This search aims to find the biaxial strain in the (0001) plane at which BaTiO3 (R3m) attains a density of 6.150 g/cm³, to within 0.020 g/cm³, using PBEsol calculations in GPAW 26.7.0. Only the settings -1, 0, +1 and +2 % were available for the calculations, and any answer must be drawn from them.

A first calculation at 0 % gives 6.054 g/cm³.
The value so far was too low. Because stretching a crystal usually lowers its density, the next run used -1 %, which gave 6.154 g/cm³.
This meets the target of 6.150 g/cm³ within the tolerance, and the search stops.
Between the calculated points, a value of exactly 6.150 g/cm³ would correspond to about -0.96 %.